This entry searches 14 crystals that contain zinc for a density of 3.709 g/cm³, within 0.100 g/cm³. Each candidate is calculated in turn with r2SCAN in VASP 6.6.1.

The table below gives the known mean atomic mass of every candidate.

```
candidate,mean atomic mass (u)
LiZnH2 (P4/mmm),19
ZnS (zinc blende),49
ZnHg3SeS3 (Pm),105
ZnHg4Te4Se (I-4),146
Mg3Zn2Cd5Se4S6 (P1),64
Zn2Al5 (C2/m),38
Zn2CdHg3Te6 (Cm),134
Zn2SnTe2Se (P-3m1),97
La2Zn6Sn3 (P-62m),93
Zn2SeS (P6_3mc),60
Zn3Se2S (P-3m1),64
Zn2InPN4 (I-4),42
Zn5HgS6 (Pm),60
ZnCuO2 (I-42d),40
```

Within crystals that contain zinc, the density is mostly higher where the mean atomic mass is higher. Earlier results show this trend. It guides which candidate comes next.

1. Starting with ZnHg4Te4Se gives 7.374 g/cm³.
2. This is too high. A crystal with a lower mean atomic mass is next: ZnS, with 49 u. It gives 4.135 g/cm³.
3. By a straight line through the last two results, the target lies at a mean atomic mass of about 36 u. Among those not yet calculated, Zn2Al5 is closest, with 38 u. Its result is 4.048 g/cm³.
4. The result is above the target. The next candidate should have a lower mean atomic mass. LiZnH2, at 19 u, gives 3.411 g/cm³.

This search ends with no crystal found. It used four runs. The wanted mean atomic mass is expected between 19 u and 38 u, based on the results and the search rule. The candidates not yet computed all fall outside that range. The best result is 3.411 g/cm³, obtained for LiZnH2.